# Finding the biaxial strain in the (100) plane that gives AlAg (C2/m) its desired in-plane stress

The aim here is to find the biaxial strain in the (100) plane at which AlAg (C2/m) attains an in-plane stress of 0.504 GPa, to within 0.100 GPa. The answer comes from calculations with PBE+D4, run in CP2K 2026.2. Within this study, a crystal can be computed at -1, -0.5, +0.5 and +1 % only.

At -1 %, the starting point, the calculation returns -1.039 GPa. It is well established that more stretching needs more tensile stress. As the current result was too low, the setting -0.5 % was the sensible next choice, and it returned -0.498 GPa. A linear estimate from the two most recent results points to roughly +0.43 %. The closest setting that can be used is +0.5 %, and it yields 0.517 GPa. That is close enough to the target of 0.504 GPa, so the search stops after three runs.